The task: find the biaxial strain in the (0001) plane at which ScAl2BiO6 (R3) has a minimum direct gap of 2.83 eV, within 0.01 eV. We calculate with PBE in SIESTA 5.4.2. Runs are available at 0, +1, +2 and +3 % and at no other setting, so the answer must be one of these.

A first calculation at 0 % gives 3.00 eV. Our first choice is the setting at one end of the range, and the result is too high. Only one side is left to search. We continue with +1 %, which gives 2.94 eV. If we draw a straight line through the last two results, it hits the target near +2.8 %. At +3 %, the nearest setting, we obtain 2.81 eV. Between +1 % and +3 % the value crosses the target, so +2 % comes next. It yields 2.87 eV. Settings +2 % and +3 % are neighbours, and their results bracket 2.83 eV. Neither result is close enough. We report +3 % as the closest, at 2.81 eV, and a linear interpolation puts the target near +2.7 %.